For CaTi2PbO6 (P4/mmm) we are looking for the pressure that gives a mean nearest-neighbour distance of 2.0964 Å, with a tolerance of 0.0008 Å. The calculations use PBE in SIESTA. The list of possible settings is short: 0, 1.5, 3 and 4.5 GPa. Nothing outside that list can be run.

At 0 GPa, our first calculation comes out at 2.1134 Å. Here the physics tells us where to go: pressure usually brings the atoms closer together. Our value is too high, so we step to 1.5 GPa and get 2.1077 Å. A straight line through the two most recent points crosses the target at about 4.5 GPa. Running at the nearest setting, 4.5 GPa, gives 2.0968 Å. That falls within the tolerance, so we are done.